To find the biaxial strain in the (100) plane at which Nb2CN (Pmm2) attains a minimum optical phonon frequency of 177.2 cm⁻¹, within 1.0 cm⁻¹, we performed a series of PBE calculations with the unnamed plane-wave code. Since runs are possible only at -2, -1, 0, +1 and +2 %, the answer is restricted to these values.

We began at -2 %, where the calculation yields 191.4 cm⁻¹. With the first run at the edge of the range giving too high a value, the search could continue in one direction only, and the run at -1 % then gave 186.8 cm⁻¹. A straight line through the last two results reaches the target at about +1.1 %. The nearest available setting is +1 %, which gives 176.9 cm⁻¹. This is close enough to the target of 177.2 cm⁻¹ to fall within the tolerance, which ended the search.